# Choosing the pressure for a desired lattice parameter c in Co4NiRh (P3m1)

The target is a lattice parameter c of 12.23 Å for Co4NiRh (P3m1), with a tolerance of 0.01 Å, and the setting to be varied is the pressure. The calculations are done with PET-OMat-S in UPET. It should be kept in mind that the runs are restricted to the settings 0, 2, 4 and 6 GPa.

The search begins at 0 GPa, where the result is 12.29 Å. So far the value is too high. Since pressure usually shortens the lattice parameters, the next setting should lie on the side that corrects this, and 2 GPa was chosen. It gave 12.25 Å.

Since the target has not yet been reached but the direction is correct, the next calculation goes further, to 4 GPa, and gives 12.20 Å. The closest result is that of 2 GPa, with 12.25 Å. It belongs to one of the two neighbouring settings 2 GPa and 4 GPa, whose results enclose the target of 12.23 Å without either falling within the tolerance. A straight line between them reaches the target at about 2.8 GPa.